The question is which of 12 crystals of three elements has a maximum zone-centre phonon frequency without LO shift of 508 cm⁻¹, to within 20 cm⁻¹. We answer it with MACE-MPA-0 calculations in MACE, one candidate at a time. The following table gives the mean nearest-neighbour distance of each candidate as obtained in earlier calculations.

```
candidate,structure,mean nearest-neighbour distance (Å)
CoNi3B2,C2,2.117
SrSiO3,cubic perovskite,1.999
Na5AuSb2,R-3m,3.011
NbFeO4,Cmmm,2.010
In2AsP,P-4m2,2.616
MgHg4S5,R3m,2.561
AgPd2Sn,Heusler,2.820
Zn3SiS,P3m1,2.343
GaIn3P4,Amm2,2.494
InAuO2,P6_3/mmc,2.111
AlFeMo,I4mm,2.499
VAlB4,Pmmm,1.924
```

For crystals of three elements, earlier results link a larger mean nearest-neighbour distance to a lower maximum zone-centre phonon frequency without LO shift in most cases, which directs the search.

1. For VAlB4, the first candidate, we obtain a maximum zone-centre phonon frequency without LO shift of 862 cm⁻¹.
2. Since the result is too high, the next candidate has a larger mean nearest-neighbour distance. For GaIn3P4 (2.494 Å), we obtain 333 cm⁻¹.
3. The last two results place the target at a mean nearest-neighbour distance of about 2.305 Å on a straight line. Nearest among the remaining crystals is Zn3SiS (2.343 Å), which gave 259 cm⁻¹.
4. Contrary to the rule of thumb, Zn3SiS lands further from the target, which shows that mean nearest-neighbour distance is not all that counts. The search goes on. Since the result is too low, the next candidate has a smaller mean nearest-neighbour distance. For SrSiO3 (1.999 Å), we obtain 594 cm⁻¹.
5. The straight line through the last two results meets the target at a mean nearest-neighbour distance of about 2.087 Å, so InAuO2, with 2.111 Å, comes next. It gives 561 cm⁻¹.
6. Being above the target, this points to a crystal with a larger mean nearest-neighbour distance, and CoNi3B2, at 2.117 Å, yields 501 cm⁻¹.

This crystal is the one sought, and the search ends.